To find where the effective hole mass of Mo4Se7S (P3m1) comes to 1.152 mₑ, within 0.010 mₑ, we vary the biaxial strain in the (0001) plane and calculate each setting with PBE+D3(BJ) in VASP. Each candidate setting must come from this list: -1.5, -1, -0.5 and 0 %.

The first run, at -1 %, gives 1.208 mₑ. That is too high, and one run does not show which way to go, so we try -1.5 %. It gives 1.313 mₑ. A straight line through the last two runs reaches the target at about -0.73 %. The nearest available setting is -0.5 %, and it gives 1.155 mₑ. With 1.155 mₑ at -0.5 %, the search reaches its goal of 1.152 mₑ after three runs.